For Sb (R-3m), we search for the strain along [0001] under uniaxial stress at which the density equals 6.30 g/cm³ within 0.01 g/cm³. All runs use PBE in VASP. Runs are possible at -0.75, 0, +0.75 and +1.5 %, and at no other setting.

At 0 %, the first calculation yields 6.36 g/cm³. The current result is too high. We use the fact that stretching a crystal usually lowers its density and choose +0.75 % as the next setting. This run gives 6.33 g/cm³. Through the last two results, a straight line hits the target near +1.50 %. At +1.5 %, the nearest setting we can use, we get 6.30 g/cm³. The search ends at +1.5 %, where the value of 6.30 g/cm³ meets the target, after three runs.